## Searching crystals that contain indium for a chosen transverse speed of sound

There are 13 crystals that contain indium to choose from. We want one whose transverse speed of sound is 1.808 km/s, to within 0.080 km/s. The transverse speed of sound is calculated for each candidate in turn, with MACE 0.3.16 at the MACE-MPA-0 level.

The table below gives the known mean atomic mass of each candidate.

| candidate | structure | mean atomic mass (u) |
|---|---|---|
| GaIn3As2N2 | P3m1 | 74 |
| InCu6Sn | P4/mmm | 77 |
| In3NiAg | P3m1 | 102 |
| Sc2InCuO4 | P-6m2 | 42 |
| Al3InO6 | R3 | 29 |
| InCuSn2O6 | R3 | 51 |
| InNi2AgSb | P3m1 | 92 |
| AlGaIn2Sb4 | Pmm2 | 102 |
| AlIn5SbAs5 | Pm | 91 |
| AlGa2In2N5 | R-3m | 47 |
| Al6InSb5P2 | R3m | 68 |
| GaIn3Sb4 | R3m | 113 |
| InCoNi | P3m1 | 77 |

Among crystals that contain indium, a higher mean atomic mass mostly goes with a lower transverse speed of sound. This comes from earlier results. It helps us pick the next candidate.

The first candidate is InCuSn2O6. Its transverse speed of sound comes out as 2.632 km/s.

Above target. The next choice is GaIn3As2N2, with a higher mean atomic mass of 74 u. Its result is 2.303 km/s.

A linear estimate from the last two points suggests a mean atomic mass near 109 u. The closest remaining crystal is GaIn3Sb4, at 113 u. The result is 1.856 km/s.

Result: GaIn3Sb4 gives 1.856 km/s, which meets the target.